Here I determine, with PBEsol calculations in SIESTA, the biaxial strain in the (0001) plane at which HgCdSe2 (P3m1) has a volume per atom of 28.89 Å³ within 0.03 Å³. Runs were possible only at -1, -0.5, 0, +0.5 and +1 %, so the answer is limited to these settings.

The run at +1 % comes first and gives 29.17 Å³.

So far the result is too high, and stretching a crystal usually gives it more volume. I therefore tried 0 % next and got 28.90 Å³.

That is close enough to the target of 28.89 Å³, and the search ends here.